**Matching a wanted change in volume per atom within a set of point defects in crystals that contain selenium**

Among 15 point defects in crystals that contain selenium, we look for one whose change in volume per atom is -1.368 %, to within 0.100 %. Each candidate is calculated separately with rev-vdW-DF2, using VASP. For reference, we list the distance to the site's neighbours of each candidate. These values come from earlier calculations.

```json
[
  {"candidate": "Mo4Te3Se3S2", "crystal structure": "P3m1", "defect": "Bi-doped, cell of 36 atoms", "mean distance to neighbours (Å)": 2.9094},
  {"candidate": "Ga4Se3S", "crystal structure": "P3m1", "defect": "25% Si", "mean distance to neighbours (Å)": 2.4146},
  {"candidate": "AlInTeSe", "crystal structure": "P3m1", "defect": "Cd-doped, cell of 32 atoms", "mean distance to neighbours (Å)": 2.7973},
  {"candidate": "TiWTe2Se2", "crystal structure": "P-6m2", "defect": "25% P", "mean distance to neighbours (Å)": 2.4343},
  {"candidate": "NbW3SeS7", "crystal structure": "P3m1", "defect": "Bi-doped, cell of 48 atoms", "mean distance to neighbours (Å)": 3.0447},
  {"candidate": "NbMo3Se8", "crystal structure": "P-6m2", "defect": "S-doped, cell of 36 atoms", "mean distance to neighbours (Å)": 2.4196},
  {"candidate": "Nb2WMoSe8", "crystal structure": "Pmm2", "defect": "Br-doped, cell of 24 atoms", "mean distance to neighbours (Å)": 2.6824},
  {"candidate": "W2SeS3", "crystal structure": "P2_1/m", "defect": "8.33% N", "mean distance to neighbours (Å)": 2.0120},
  {"candidate": "Ge4TeSe2S", "crystal structure": "Pm", "defect": "6.25% Ga", "mean distance to neighbours (Å)": 2.8443},
  {"candidate": "NbW2MoSe8", "crystal structure": "P-6m2", "defect": "12.5% Bi", "mean distance to neighbours (Å)": 2.7765},
  {"candidate": "TiMoSe2S2", "crystal structure": "P3m1", "defect": "Sb-doped, cell of 24 atoms", "mean distance to neighbours (Å)": 2.9795},
  {"candidate": "TiSn2Se2S4", "crystal structure": "P3m1", "defect": "12.5% Al", "mean distance to neighbours (Å)": 2.5215},
  {"candidate": "BiSbTeSe2", "crystal structure": "Cm", "defect": "S-doped, cell of 30 atoms", "mean distance to neighbours (Å)": 2.7500},
  {"candidate": "SnSe2", "crystal structure": "CdI2 type", "defect": "Te-doped, cell of 27 atoms", "mean distance to neighbours (Å)": 2.9244},
  {"candidate": "TiMoSe4", "crystal structure": "P-6m2", "defect": "V-doped, cell of 24 atoms", "mean distance to neighbours (Å)": 2.5088}
]
```

In earlier results for point defects in crystals that contain selenium, crystals whose distance to the site's neighbours is larger mostly have a change in volume per atom that is larger. This gives us a reasonable order in which to try the candidates. We start the search with S-doped BiSbTeSe2 and obtain -0.509 %. That lies above the target, so we look for a smaller distance to the site's neighbours. The choice is TiSn2Se2S4 with 12.5% Al, whose distance to the site's neighbours is 2.5215 Å, and the result is -1.327 %. Since this falls within the tolerance, this crystal is the answer, found after two runs.